Exercise: setting the band gap of Ta2ZnO6 (C2/m) by changing the pressure

In this exercise, we look for the pressure at which Ta2ZnO6 (C2/m) has a band gap of 3.847 eV, to within 0.030 eV. The calculations use PBEsol in SIESTA. In this exercise, calculations are limited to 0, 5, 10, 15 and 20 GPa.

The calculation at 10 GPa comes out at 3.707 eV.

We are below the target. To find out which direction helps, we run at 20 GPa as well, which gives 3.401 eV.

A linear estimate based on the last two runs points to about 5.4 GPa. We take the nearest available setting, 5 GPa, which gives 3.848 eV.

We are within the tolerance now, so the search stops here after three runs.

All runs so far are summarised below, listed in the order in which they were made.

| pressure (GPa) | band gap (eV) |
|---|---|
| 10 | 3.707 |
| 20 | 3.401 |
| 5 | 3.848 |